Which biaxial strain in the (001) plane brings the in-plane stress of TaNbCN (P4/mmm) to −21.415 GPa, within 2.000 GPa? Calculations with r2SCAN, carried out in VASP 6.6.1, settle this. Runs are possible at -2.4, -1.2, +1.2 and +2.4 % and at no other setting.

The search starts at −1.2 %, where the value is −10.193 GPa.

The current value is too high. Since more stretching needs more tensile stress, the setting should move accordingly. The next run uses −2.4 %. Its value is −22.188 GPa.

This value is close enough to the target of −21.415 GPa. No further run is needed.